## Determination of the strain along [0001] under uniaxial stress required for a target uniaxial stress in Al4Pt3Ir (R3)

The strain along [0001] under uniaxial stress at which the uniaxial stress of Al4Pt3Ir (R3) reaches −3.6 GPa, within 0.4 GPa, was determined from PBE calculations performed with the unnamed plane-wave code. Runs can be performed only at the settings -2, -1, +1 and +2 %, and no intermediate values are accessible.

The first calculation, performed at +2 %, yielded 3.5 GPa.

The value obtained so far was too high. Since more stretching needs more tensile stress, the search moved to +1 %, which gave 1.8 GPa.

A straight line through the last two runs reaches the target at about −2.2 %. The nearest available setting, −2 %, gave −3.8 GPa.

The deviation from the target of −3.6 GPa is smaller than the tolerance, and the search was stopped at this point.